Calculations with PBEsol in SIESTA 5.4.2 are used to find the share of Ga replaced by In at which GaP (zinc blende) has a lattice parameter a of 5.537 Å, within 0.020 Å. Runs are available only at the following settings: 0, 25, 50, 75 and 100 %.

At 50 %, the first run yields 5.694 Å.
The value is above the target, and the direction is not yet known. A second run is made at 75 %, giving 5.804 Å.
The linear estimate from the last two runs is about 14 %. The run at 25 %, the closest available setting, gives 5.584 Å.
The last step was in the right direction but short of the target. The run at 0 % yields 5.472 Å.
Between 0 % and 25 % the result passes the target of 5.537 Å, but both values stay outside the tolerance and no further setting is available. The best result is 5.584 Å, at 25 %. A straight line through the two results reaches the target at about 15 %.